The aim is a crystal with a band gap of 3.397 eV, within 0.100 eV, chosen from 9 films that contain iodine. Candidates are calculated one by one with PBE in VASP.

The table below lists the mean nearest-neighbour distance of every candidate, taken from earlier calculations.

```
candidate         crystal structure                     film  mean nearest-neighbour distance (Å)
CsRbICl(11-20)                  R3m                    5.1 Å                               3.2885
Sr3La3S2I10(001)                  –    9 Å, S at the surface                               3.1059
Zn2As3I(001)                   C2/c                   15.4 Å                               2.5189
LiI(110)                  rock salt                    8.5 Å                               2.7529
CsI(110)                  CsCl type                   13.2 Å                               3.9874
Ni2PI(100)                   Pmn2_1                    5.2 Å                               2.2780
TlI(110)                  rock salt                   12.6 Å                               3.4506
CsRb2I3(110)                      –  10 Å, Rb at the surface                               3.9080
Cs2PdI2F4(100)                 C2/m                   13.3 Å                               2.3945
```

Earlier results tell me that, for films that contain iodine, the band gap mostly follows the mean nearest-neighbour distance. This guides which candidate I try next. My first choice is Sr3La3S2I10(001), with a result of 0.000 eV. The value falls short, so I look for a larger mean nearest-neighbour distance and pick CsRb2I3(110), at 3.9080 Å. Its result is 2.992 eV. Since the value lies below the target, I choose a crystal with a larger mean nearest-neighbour distance. This is CsI(110) (3.9874 Å), which gives 3.343 eV. This is close enough to the target of 3.397 eV, so I stop here with this crystal after three runs.